The goal is to find which of 15 crystals of four elements has a band gap of 3.6 eV, within 0.2 eV. The band gap is calculated with HSE06@PBE in GPAW 26.7.0, one candidate at a time. The crystal structures had been relaxed with r2SCAN before these calculations.

The mean atomic mass does not need to be calculated. The table lists it for every candidate.

| candidate | structure | mean atomic mass (u) |
|---|---|---|
| Mg4SiSnO8 | P3m1 | 27 |
| Cs4Sn3PbBr12 | Im-3m | 103 |
| Al3In2As4P | Cm | 64 |
| Mg2BiSb3O12 | Cmm2 | 45 |
| RbSn2P3O12 | R-3 | 34 |
| ZrSiGe2O6 | Amm2 | 36 |
| Ca2NbBiO6 | Amm2 | 48 |
| Cd2PbTe2Se | Cm | 128 |
| Sr2AlBiO6 | Fm-3m | 51 |
| LaTa2AlO8 | C2 | 55 |
| GaInAsP | Pmm2 | 73 |
| MgIn4CdS8 | F-43m | 61 |
| TaBi2SbO8 | Pmmm | 71 |
| ZrHfPb2O6 | P4mm | 78 |
| MgSnSeC | Pmm2 | 58 |

We use a trend to guide the search. For crystals of four elements, earlier results link a higher mean atomic mass to a smaller band gap in most cases.

1. The first crystal to be calculated is ZrHfPb2O6. It gives 3.3 eV.
2. This result is too low. So the next candidate should have a lower mean atomic mass. I chose TaBi2SbO8, with a mean atomic mass of 71 u. It gives 2.0 eV.
3. With TaBi2SbO8, the search moved in the wrong direction. This goes against the rule of thumb. Other things besides the mean atomic mass must matter. The next step follows. Since the value is too low, the search moves to a lower mean atomic mass. The next candidate is Mg2BiSb3O12, with 45 u. It gives 2.3 eV.
4. The result falls short of the target. The next crystal needs a lower mean atomic mass. RbSn2P3O12 fits this with 34 u. Its result is 5.7 eV.
5. I drew a straight line through the last two results. It meets the target at a mean atomic mass of roughly 41 u. ZrSiGe2O6 is nearest to this, with 36 u, and gives 3.6 eV.

The result lies within the tolerance. This crystal is the answer, found after five runs.